We want the formation energy of Y2O3 (R-3c) to be -3.5162 eV/atom, within 0.0300 eV/atom. The question is which share of Y replaced by Ti gives this. Calculations with SevenNet-l3i5 in SevenNet 0.13.0 answer it. The allowed settings are 0, 25, 50, 75 and 100 %. We cannot run a calculation at any other setting.

The first setting is 75 %. The value there is -2.9959 eV/atom.

The value is above the target. We do not yet know the direction. A second run at 100 % gives -2.9078 eV/atom.

This is further from the target than before. So we go the other way, to 50 %. There we get -3.1730 eV/atom.

The last step went the right way, but not far enough. So the next run is at 0 %, further on. It gives -3.5083 eV/atom.

That is within the tolerance, and no further run is needed.